Search among crystals of space group Pm for a given effective electron mass

I searched 13 crystals of space group Pm for an effective electron mass of 0.486 mₑ within 0.030 mₑ. The effective electron mass of each candidate was computed individually with PBEsol in VASP. Earlier calculations give the minimum direct gap for every candidate, as shown below.

| candidate | minimum direct gap (eV) |
|---|---|
| ScAlN2 | 0.646 |
| YGa2BN4 | 1.746 |
| YScGa2N4 | 1.931 |
| Al4Sb2AsP | 0.631 |
| AlIn7AsP7 | 0.581 |
| ScAl3O6 | 3.277 |
| Zn6TeSe3S2 | 0.897 |
| YAl2Ga4InN8 | 1.458 |
| MgCd5Se3S3 | 0.921 |
| NaLiHf4Bi2O12 | 3.607 |
| La2Lu2N3F3 | 1.965 |
| TaSbO5 | 1.982 |
| ZnCd3Se2S2 | 0.772 |

For crystals of space group Pm, earlier results indicate that the effective electron mass is mostly larger where the minimum direct gap is larger. I chose the candidates accordingly. I began with AlIn7AsP7, which gave 0.055 mₑ. With the result too low, a larger minimum direct gap was called for, and TaSbO5 (1.982 eV) came next, giving 0.470 mₑ. With this result inside the tolerance, this crystal is the one sought, found after two runs.